We searched 9 films with (11-20) faces that contain selenium for one with an electron affinity of 4.7 eV (within 0.1 eV). Candidates were calculated one after another with PBEsol in Quantum ESPRESSO 7.5. Each candidate's band gap had been calculated earlier. These values are given below.

```
candidate	crystal structure	film	band gap (eV)
ZnCd3Se4(11-20)	P3m1	8.4 Å	1.638
Hg3Te2Se(11-20)	P3m1	6.8 Å	0.673
MgCdSe2(11-20)	R3m	6.4 Å	1.979
GaAuTeSe(11-20)	R3m	6.4 Å	0.325
ZnCdHgSe3(11-20)	P3m1	4.2 Å	1.698
Cd5TeSeS3(11-20)	R3m	4.2 Å	2.008
InAgSe2(11-20)	P3m1	8.6 Å	0.819
Cd4Te2SeS(11-20)	R3m	11.0 Å	1.166
Ge4SnTe4Se(11-20)	R3m	4.2 Å	0.530
```

For films with (11-20) faces that contain selenium, earlier results indicated that the electron affinity is mostly smaller where the band gap is larger. The choice was guided by this. First calculated was Cd4Te2SeS(11-20), with an electron affinity of 4.2 eV. The value was below the target. We moved to a smaller band gap and took Ge4SnTe4Se(11-20) (0.530 eV), which gave 4.0 eV. The result for Ge4SnTe4Se(11-20) moved away from the target, against the rule of thumb, so the band gap was not all that counted. The search went on. Since the result was too low, we chose GaAuTeSe(11-20), with a smaller band gap (0.325 eV). Its result was 4.6 eV. It was within the tolerance, so this crystal was the one sought and the search stopped.